At which pressure does AlNi (CsCl type) have a mean nearest-neighbour distance of 2.4527 Å, to within 0.0020 Å? Calculations with EAM in LAMMPS 22 Jul 2025 are used to answer this. Runs are possible only at the following settings: 0, 2.5, 5 and 10 GPa.

The first run, at 2.5 GPa, gives 2.4403 Å. At present the value is too low. Physics tells us that pressure usually brings the atoms closer together, so 0 GPa comes next. Its result is 2.4526 Å. The search is complete after two runs, since the value meets the tolerance.